**Screening films that contain phosphorus by electron affinity**

The search covers 11 films that contain phosphorus, looking for an electron affinity of 4.036 eV give or take 0.100 eV. Each candidate is calculated in turn, with PBEsol in CP2K 2026.2. The structures had been relaxed beforehand with r2SCAN. The band gap of every candidate is already known from earlier calculations. The values are these.

| candidate | crystal structure | film | band gap (eV) |
|---|---|---|---|
| Ga2In3As3P2(11-20) | R3m | 8.3 Å | 1.144 |
| In3P2N(11-20) | P3m1 | 5.9 Å | 0.516 |
| Al3SbPN(010) | Cm | 3.6 Å | 1.724 |
| Li4PH(001) | I4_1/a | 6.0 Å | 1.540 |
| HgP4(010) | P2_1/c | 15.6 Å | 0.448 |
| Sr3P4(010) | Fdd2 | 12.9 Å | 0.909 |
| CaZn2P2(11-20) | P-3m1 | 8.0 Å | 1.284 |
| BiPO4(001) | Cmcm | 7.2 Å | 4.129 |
| Al2GaAs2P(11-20) | P3m1 | 5.9 Å | 0.366 |
| SrCaCu2P2(11-20) | P-3m1 | 4.0 Å | 0.869 |
| Ga3As2P(100) | I-4m2 | 6.0 Å | 0.197 |

Earlier results for films that contain phosphorus show that those with a larger band gap mostly have a smaller electron affinity. This guides the choice here, though the rule is drawn from films that contain phosphorus only.

For HgP4(010), the first candidate, the electron affinity is 4.615 eV. Too high. The next candidate should have a larger band gap, so Sr3P4(010) (0.909 eV) is tried. It gives 2.404 eV. Linear estimate from the last two results: a band gap of about 0.569 eV. The closest remaining candidate is In3P2N(11-20), at 0.516 eV. It gives 4.607 eV. A straight line through the two latest results meets the target at a band gap of about 0.618 eV. SrCaCu2P2(11-20) (0.869 eV) is the nearest still untried, and it gives 2.670 eV. The search stops here without a result. The target was 4.036 eV. Going by the rule and the values gathered, the band gap should lie between 0.516 eV and 0.869 eV, yet no candidate still to be tried falls within those bounds. In3P2N(11-20) came closest, at 4.607 eV.